The question is at which pressure the mean nearest-neighbour distance of Ti2SnPbO6 (P4/mmm) comes to 2.109 Å, within 0.001 Å. It is settled by PBEsol calculations run in VASP 6.6.1. The settings open to us are limited to 0, 1.5, 3 and 4.5 GPa.

Run one is at 0 GPa and gives 2.114 Å. Next run: 3 GPa, chosen because the value is too high and pressure usually brings the atoms closer together. It gives 2.104 Å. A straight line through the last two runs reaches the target at about 1.5 GPa. The nearest available setting is 1.5 GPa, which gives 2.109 Å. The search ends with this run, as the result lies within the tolerance.

Full run list, in order:

```
pressure (GPa)  mean nearest-neighbour distance (Å)
0                                             2.114
3                                             2.104
1.5                                           2.109
```